**Searching crystals of space group C2 that contain oxygen for a target density**

Among 15 crystals of space group C2 that contain oxygen, we seek one with a density of 5.537 g/cm³, allowing a deviation of 0.100 g/cm³. Each candidate is calculated separately with PBE, using VASP. Each candidate's mean atomic mass was already known, and these values are collected below.

| candidate | mean atomic mass (u) |
|---|---|
| Ti3Pb3S2O2 | 86.1 |
| Ti2SnO6 | 34.5 |
| ScInGe2O7 | 37.9 |
| MgZn2O3 | 33.8 |
| Na2TaNbO6 | 41.6 |
| Lu2Y2S3O3 | 67.2 |
| Hf3GeO8 | 61.3 |
| LiScAs2O7 | 28.5 |
| Li4Hf2WMoO12 | 42.8 |
| GeO2 | 34.9 |
| TiSi3O8 | 21.7 |
| TiSi2O6 | 22.2 |
| LaYNb2O8 | 45.1 |
| Li4Cd2SiGeO8 | 30.1 |
| Ca2WMoO8 | 40.7 |

Earlier results for crystals of space group C2 that contain oxygen show that those with a higher mean atomic mass mostly have a higher density, and this guided the choice of candidates.

The search begins with LiScAs2O7, and the calculation gives 3.650 g/cm³. Being below the target, this calls for a higher mean atomic mass. The next candidate is therefore LaYNb2O8, whose mean atomic mass of 45.1 u leads to 5.587 g/cm³. That result matches the target of 5.537 g/cm³, so this crystal is the one that was sought.